The aim is to find the pressure that brings the lattice parameter c of Ge2Sn2TeSe3 (P4/mmm) to 5.8875 Å, to within 0.0030 Å. Calculations use PBEsol in VASP. Only the settings 0, 0.5, 1 and 2 GPa are available for runs.

We start at 0 GPa and obtain 5.9054 Å.

It is known that pressure usually shortens the lattice parameters. As the current value is too high, the search moves to 0.5 GPa and obtains 5.8878 Å.

This lies within the tolerance of the target, so the search ends after two runs.